For Sb2TeSe2 (R-3m), we look for the pressure at which the volume per atom comes to 27.07 Å³, allowing 0.04 Å³ either way. We use PBEsol+D3(BJ) in SIESTA for each calculation. Only the settings 0, 0.5, 1 and 2 GPa can be used for the runs, so we have to pick from this list.

The first run, at 1 GPa, gives 26.63 Å³. Our result is too low, so we need to move the setting. We know that pressure lowers the volume per atom. That points us to 0 GPa, which gives 27.09 Å³. This falls within the tolerance, so the search is finished.